We look for the pressure that brings the mean nearest-neighbour distance of Ti2Ta3NbC6 (C2) to 2.175 Å, within 0.002 Å, using MACE-MPA-0 calculations in MACE. The accessible settings are limited to 0, 5, 10 and 20 GPa.

A first run at 0 GPa yields 2.196 Å. So far the value is too high, and pressure usually brings the atoms closer together. Hence the next run uses 5 GPa. Result: 2.185 Å.

Drawing a straight line through the last two results puts the target near 9.5 GPa. The run at 10 GPa, the nearest setting, gives 2.175 Å. This lies within the tolerance of the target, so no further run is needed. Total: three runs.